Which biaxial strain in the (001) plane gives RuSi (CsCl type) a density of 8.48 g/cm³? We accept results within 0.02 g/cm³. The calculations use UPET with PET-OMat-S. Only a fixed set of settings can be used. These are -1.6, -0.8, 0, +0.8 and +1.6 %.

Our first calculation is at +1.6 %. It yields 8.27 g/cm³. From physics we know that stretching a crystal usually lowers its density. The current value is too low, so we move to 0 %. The result is 8.47 g/cm³. This meets the target. The search is over after two runs.